BaTiO3 (cubic perovskite): setting the mean nearest-neighbour distance by biaxial strain in the (110) plane

The task is to find the biaxial strain in the (110) plane at which the mean nearest-neighbour distance of BaTiO3 (cubic perovskite) reaches 2.1815 Å, within 0.0009 Å. We answer this with PBE calculations in SIESTA 5.4.2. You can pick from -0.75, 0, +0.75 and +1.5 %, and no other settings are possible for the runs.

At +0.75 %, our first calculation gives 2.1847 Å. A value that is too high has to be corrected, and because stretching a crystal usually moves its atoms apart, the correction means going to -0.75 %. That run gives 2.1700 Å. The runs at -0.75 % and +0.75 % bracket the target. We go to 0 %, between them, and get 2.1816 Å. The result lies within the tolerance, which completes the search.

The following table gives each run mentioned so far, in the order in which it was made.

```
strain (%)  mean nearest-neighbour distance (Å)
0.75                                     2.1847
-0.75                                    2.1700
0                                        2.1816
```